# Which of the films that contain antimony has the wanted electron affinity?

We search 13 films that contain antimony for a crystal whose electron affinity is 3.203 eV to within 0.060 eV. Each candidate is calculated separately with PBEsol, using VASP 6.6.1. Earlier calculations provide the mean nearest-neighbour distance of all candidates, listed here.

```
candidate	crystal structure	film	mean nearest-neighbour distance (Å)
Li2TaSbO6(11-20)	R-3	7.8 Å	1.9185
SrZn2Sb2(10-11)	P-3m1	13.8 Å	2.7693
CaZn2SbAs(11-20)	P3m1	6.4 Å	2.6073
Al2SbP(11-20)	R3m	8.2 Å	2.4270
AlInSbAs(11-20)	P3m1	13.0 Å	2.5456
Al5SbAs3P(010)	Cm	6.1 Å	2.4326
ZnSb2O6(001)	P4_2/mnm	9.3 Å	1.9485
In5BiSb4(11-20)	R3m	9.3 Å	2.8256
Ga3Sb2As(11-20)	P3m1	4.2 Å	2.5084
BaCd2Sb2(10-11)	–	7 Å, Ba at the surface	2.9200
Al2SbAs(11-20)	P3m1	4.2 Å	2.4632
AlGaSbAs(11-20)	P3m1	8.4 Å	2.4924
Ga5SbAs4(11-20)	R3m	6.1 Å	2.4657
```

The choice is guided by earlier results for films that contain antimony, in which a larger mean nearest-neighbour distance mostly goes with a smaller electron affinity. The first candidate is In5BiSb4(11-20), and its electron affinity comes out as 3.837 eV. The result lies above the target, so we pick BaCd2Sb2(10-11), whose mean nearest-neighbour distance of 2.9200 Å is larger. Its result is 3.197 eV. With this result inside the tolerance, the search stops here, after two runs.